Using r2SCAN in Quantum ESPRESSO, we look for the biaxial strain in the (001) plane that brings the band gap of SiO2 (rutile) to 5.84 eV, within 0.04 eV. The geometries used here come from an earlier relaxation with PBEsol. Any answer must be taken from the settings that can actually be run, which are -1.5, 0, +1.5 and +3 %.

Starting at 0 %, the result is 6.06 eV. This is above the target. With only one point, the direction is not yet clear, so we try +3 % next, which gives 5.59 eV.

The linear estimate based on the last two results is about +1.4 %, so the next run is at +1.5 %, the nearest available setting. It gives 5.81 eV. That is within the tolerance, and the search is complete.

The runs mentioned on this page are tabulated below in the sequence they were done.

| strain (%) | band gap (eV) |
|---|---|
| 0 | 6.06 |
| 3 | 5.59 |
| 1.5 | 5.81 |